### Finding the pressure that gives ZnSnO2 (Pm) a set lattice parameter a

At which pressure does ZnSnO2 (Pm) reach a lattice parameter a of 4.73 Å, within 0.01 Å? PBE+D3(BJ) calculations in VASP answer this. The search is restricted to the settings 0, 2, 4 and 6 GPa.

The first run, at 4 GPa, gives 4.68 Å. Value too low. Since pressure usually shortens the lattice parameters, next: 0 GPa, giving 4.79 Å. The last two runs, joined by a straight line, point to about 2.2 GPa. At 2 GPa, the closest available, the result is 4.73 Å. This lies within the tolerance. Done after three runs.